Finding the biaxial strain in the (001) plane that gives ZrHfN2 (Pmmn) a target density

To find the biaxial strain in the (001) plane that brings the density of ZrHfN2 (Pmmn) to 10.168 g/cm³ (within 0.030 g/cm³), I ran a series of r2SCAN calculations in VASP. My runs are limited to -2, -1, 0, +1 and +2 %, with nothing in between.

I started at 0 % and got 10.482 g/cm³. The result so far is too high, and stretching a crystal usually lowers its density. That points to +1 %, and the run there gave 10.329 g/cm³.

Fitting a straight line to the last two points puts the target near +2.1 %, so I ran the closest available setting, +2 %, and got 10.180 g/cm³. That falls inside the tolerance, and the search took three runs in total.